### Adjustment of the band gap of In2O3 (R-3c) by variation of biaxial strain in the (0001) plane

Calculations with HSE06@PBE in GPAW were used to establish at which biaxial strain in the (0001) plane the band gap of In2O3 (R-3c) comes to 2.593 eV, with a tolerance of 0.020 eV. The geometries were taken from an earlier relaxation with PBEsol. Calculations are available only at -2, -1, 0, +1 and +2 %.

Starting at 0 % gave 2.695 eV. As the result lies above the target and the trend is not yet known, a second point was calculated at -1 %, with the result 2.753 eV.

A linear estimate from the last two results places the target near +1.8 %. The closest available setting is +2 %, which gave 2.461 eV. From a straight line through the last two points, the target is expected at approximately +0.6 %, so the nearest available setting, +1 %, was used next, giving 2.590 eV. With this result inside the tolerance, the search was concluded after four runs.

For reference, the runs described above are tabulated below in order of execution.

| strain (%) | band gap (eV) |
|---|---|
| 0 | 2.695 |
| -1 | 2.753 |
| 2 | 2.461 |
| 1 | 2.590 |